**GeBiSbS4 (single layer): steering its mean nearest-neighbour distance with the biaxial strain in its plane**

We look for the biaxial strain in its plane that gives GeBiSbS4 (single layer) a mean nearest-neighbour distance of 2.6745 Å, within 0.0010 Å, using LDA calculations in CP2K. The available runs cover 0, +0.5, +1 and +2 % and nothing in between.

At 0 %, the first calculation yields 2.6696 Å. The value so far is too low. Since stretching a crystal usually moves its atoms apart, the next setting to try is +0.5 %, which gives 2.6746 Å. The value meets the target of 2.6745 Å within the tolerance. The search is complete after two runs. By interpolation between the runs, the setting for exactly 2.6745 Å is roughly +0.490 %.